Which of 10 crystals that contain germanium has a band gap of 4.194 eV, within 0.200 eV? We answer this by calculating the band gap of one candidate after another with PBE in CP2K 2026.2. Structural relaxation had been carried out with r2SCAN before the present calculations. For each candidate, the mean atomic mass is available in advance, as listed below.

| candidate | structure | mean atomic mass (u) |
|---|---|---|
| TiWSi2Ge2 | P4mm | 72.2 |
| ZrGe2O6 | C222 | 36.9 |
| HfTiGe2O8 | I-4 | 41.6 |
| Sr2MgGe2O7 | P-42_1m | 38.1 |
| ZrNbGe2O6 | Amm2 | 42.5 |
| ZrHfTiGeO8 | I-4 | 43.2 |
| Hf2V2Si3Ge | Pm | 77.0 |
| V2Mo8Si3Ge3 | C2 | 73.2 |
| Mg2GeSnO6 | Cc | 33.6 |
| SiGeO4 | Pmma | 27.5 |

The choice of candidates follows a trend from earlier results for crystals that contain germanium: a higher mean atomic mass mostly comes with a smaller band gap.

1. The calculation begins with Hf2V2Si3Ge and yields 0.000 eV.
2. Being below the target, the result calls for a lower mean atomic mass. The next candidate, Mg2GeSnO6 at 33.6 u, gives 2.223 eV.
3. To raise the result, we select SiGeO4, with a lower mean atomic mass of 27.5 u. Its value is 4.068 eV.

This crystal is therefore the one sought, found after three runs.